This section follows a search among 10 crystals of three elements for a formation energy of -0.500 eV/atom, within 0.060 eV/atom, in which the candidates are calculated one at a time with BEEF-vdW in VASP. The mean nearest-neighbour distance of each candidate is already known from earlier calculations and is listed in the following table.

| candidate | mean nearest-neighbour distance (Å) |
|---|---|
| HfNb3N4 (I4/mmm) | 2.22 |
| MnGa4Ir3 (Im-3m) | 2.63 |
| Y3AlO (Pm-3m) | 2.56 |
| Nb2PtW (Amm2) | 2.77 |
| Sb2SeO2 (I4/mmm) | 2.47 |
| Pb2SeS3 (Fmm2) | 2.49 |
| TiZnO3 (R3c) | 1.90 |
| CuBiS2 (I-42d) | 2.46 |
| HfTiO (P2/c) | 2.21 |
| CuInS2 (I-42d) | 2.40 |

Among crystals of three elements, a larger mean nearest-neighbour distance has mostly gone together with a higher formation energy in earlier results. The search makes use of this tendency.

A first calculation, for HfNb3N4, gives -1.105 eV/atom. As the last result is too low, we move to CuInS2, whose mean nearest-neighbour distance is larger at 2.40 Å, and obtain -0.538 eV/atom. That agrees with -0.500 eV/atom within the tolerance, so this crystal is the one we were looking for.